# Finding the pressure that sets the mean nearest-neighbour distance of NiPt3Si3Ge (Pm)

Which pressure brings the mean nearest-neighbour distance of NiPt3Si3Ge (Pm) to 2.3969 Å? We accept results within 0.0020 Å. Each run is done with UPET at the PET-OMat-S level. Runs are only possible at 0, 4, 8, 12 and 16 GPa.

The search begins at 16 GPa, with a result of 2.3516 Å. The last result is too low. The relevant physics is that pressure usually brings the atoms closer together. 12 GPa lies on the side this suggests. Its result is 2.3622 Å. A straight line through the last two runs reaches the target at about −1.1 GPa. The nearest available setting is 0 GPa, which gives 2.3960 Å. The result falls within the tolerance. The search is done, with three runs in total.